## The volume per atom of crystals of the CsCl type and the search for a target value

A volume per atom of 15.88 Å³, within 0.50 Å³, is the target. The 12 candidates are crystals of the CsCl type, and each is calculated individually with optB88-vdW in SIESTA 5.4.2. For all candidates, the mean atomic mass is known in advance. It is listed in the following table.

| candidate | mean atomic mass (u) |
|---|---|
| TiCo | 53.4 |
| FeCo | 57.4 |
| ZnAg | 86.6 |
| YTl | 146.6 |
| ZnNi | 62.0 |
| ZrPd | 98.8 |
| TaMo | 138.4 |
| LuMg | 99.6 |
| NiMo | 77.3 |
| GaCo | 64.3 |
| TiNi | 53.3 |
| AlCu | 45.3 |

Earlier results for crystals of the CsCl type point to a relation between mean atomic mass and volume per atom. A higher mean atomic mass mostly comes with a larger volume per atom. The search is guided by this relation.

The first candidate is TiCo. Its volume per atom comes out as 13.07 Å³. Being below the target, this calls for a candidate with a higher mean atomic mass. NiMo, at 77.3 u, gives 13.41 Å³. A result that is too low calls for a higher mean atomic mass. The candidate ZrPd has 98.8 u. It yields 18.72 Å³. Line through the last two results: mean atomic mass ≈ 87.3 u. Nearest candidate left is ZnAg at 86.6 u. It gives 15.92 Å³. This value is within the tolerance. The search thus ends after four runs with this crystal.